# Which share of Cl replaced by I brings the density of LiCl (rock salt) to a set value

For LiCl (rock salt), the density is to be brought to 2.528 g/cm³, within 0.100 g/cm³, by choosing the share of Cl replaced by I. Calculations with SevenNet-0 in SevenNet at different settings settle the question. Here the available settings are 0, 12.5, 50, 87.5 and 100 %, and results exist for no others.

The search opens with a run at 100 %, which gives 4.065 g/cm³. We started at one end of the available settings, and the value there is too high. Only the settings on the opposite side can help, so the next run uses 50 % and yields 3.214 g/cm³. The linear estimate from the last two runs is about 10 %, so the next run is at the nearest available setting, 12.5 %. It gives 2.466 g/cm³. This meets the target of 2.528 g/cm³ within the tolerance, which ends the search.